Among 14 crystals that contain cobalt, I searched for the one whose mean nearest-neighbour distance is 2.682 Å, with a tolerance of 0.030 Å. I calculated the mean nearest-neighbour distance for each candidate in turn using PET-OMat-S in UPET 0.3.1.

The candidates and their known mean atomic mass are given in the following table.

```
candidate,mean atomic mass (u)
Co2NiSi3 (P4/mmm),43.5
ScCoRh (Imma),68.9
Al6Co2RhRu3 (Cm),57.2
MnCoSn (P6_3/mmc),77.5
CoPdB (Fmmm),58.7
Al4CoRh2Ru (P4mm),59.2
Al4CoNi (P4/mmm),37.6
CaCoSi2O6 (C2/c),25.1
CoAg2Sn (P4/nmm),98.3
Zr4CoIr7 (C2/m),147.4
Al6Co3AgRu2 (P-3m1),54.1
CoGe (Pnma),65.8
Fe2Co2BC (Pm),42.1
TaCo2Ag (Heusler),101.7
```

For crystals that contain cobalt, earlier results suggest that the mean nearest-neighbour distance is mostly larger when the mean atomic mass is higher. I used this rule to pick candidates.

I began the search with Fe2Co2BC and obtained 1.905 Å. The value was too low. I therefore picked TaCo2Ag, with a higher mean atomic mass of 101.7 u, and got 2.613 Å. Because the result was too low, I looked for a higher mean atomic mass and chose Zr4CoIr7 at 147.4 u. I got 2.691 Å. That meets the target of 2.682 Å within the tolerance, so this is the crystal I wanted, found after three runs.